## A wanted mean nearest-neighbour distance for Ba6GaBiO2 (P4/mmm) by adjusting the share of Ba replaced by Sr

Sought: the share of Ba replaced by Sr that brings the mean nearest-neighbour distance of Ba6GaBiO2 (P4/mmm) to 2.7876 Å, within 0.0080 Å. Each run uses r2SCAN in the unnamed plane-wave code. Runs are restricted to 0, 16.7, 50, 83.3 and 100 %, and the search is confined to these settings.

Starting at 16.7 %, the result is 2.8987 Å. Too high, but the direction is not yet clear from a single run. A second run at 83.3 % gives 2.7822 Å. Since the result is within the tolerance, the search ends.